Runs in LAMMPS with Tersoff are used to find the biaxial strain in the (001) plane at which the density of SiGe (Pmma) comes to 3.89 g/cm³, to within 0.01 g/cm³. The choice is restricted to -1, -0.5, 0, +0.5 and +1 %.

Starting at 0 %, the value comes out at 3.93 g/cm³. The value so far is too high. Since stretching a crystal usually lowers its density, the next setting is +0.5 %, on the side this points to. It gives 3.91 g/cm³. On a linear estimate the target lies at about +1.00 %. The nearest setting that can be used is +1 %. It gives 3.89 g/cm³. That is within the tolerance, so the search ends here.

Table of runs, in order of calculation.

| strain (%) | density (g/cm³) |
|---|---|
| 0 | 3.93 |
| 0.5 | 3.91 |
| 1 | 3.89 |